**A crystal with a chosen bulk modulus among crystals that contain tin**

Among 10 crystals that contain tin, we search for a bulk modulus of 239.3 GPa, with a tolerance of 5.0 GPa. The bulk modulus is calculated for one candidate after another, with PET-MAD-S 1.6 in UPET 0.3.1. Below is the mean nearest-neighbour distance of each candidate. These numbers are from earlier calculations.

| candidate | structure | mean nearest-neighbour distance (Å) |
|---|---|---|
| Sn4SeS7 | R3m | 2.5905 |
| SiSnC2 | P3m1 | 1.9819 |
| Sn3As4 | P6_3/m | 2.6344 |
| SiGe4SnN8 | R3m | 1.8982 |
| PdSn2Pb2 | P2/c | 2.8455 |
| Sn3PbF8 | Pm-3m | 2.5237 |
| GeSn3Te4 | Pm-3m | 3.1476 |
| Ag3Au3Sn2 | Pmn2_1 | 2.8883 |
| SnPb6Te7 | R-3m | 3.2570 |
| CdSn2Pb3S6 | Pm | 2.8204 |

Earlier results for crystals that contain tin show a trend. Those with a larger mean nearest-neighbour distance mostly have a lower bulk modulus. I used this to choose the next candidate.

First we calculate Ag3Au3Sn2. It gives 84.5 GPa.

The value is too low, so the next crystal needs a smaller mean nearest-neighbour distance. We try SiGe4SnN8 (1.8982 Å) and get 236.3 GPa.

That matches the target of 239.3 GPa within the tolerance. The search ends with this crystal.